We look for the strain along the line at right angles to a shortest lattice vector under uniaxial stress that brings the band gap of AlHO2 (single layer) to 5.04 eV (tolerance 0.01 eV), using r2SCAN+D4 in VASP 6.6.1. A prior relaxation with PBEsol supplies the structures used here. Runs are possible only at -1.2, 0, +1.2 and +2.4 %.

At 0 %, the first result is 5.09 eV.

The value is too high. To learn which way it moves, we run at +2.4 % as well and obtain 5.15 eV.

The linear estimate from the last two runs is about -2.0 %. We run at -1.2 %, the closest available setting, and get 5.04 eV.

This lies within the tolerance, so the search ends after three runs.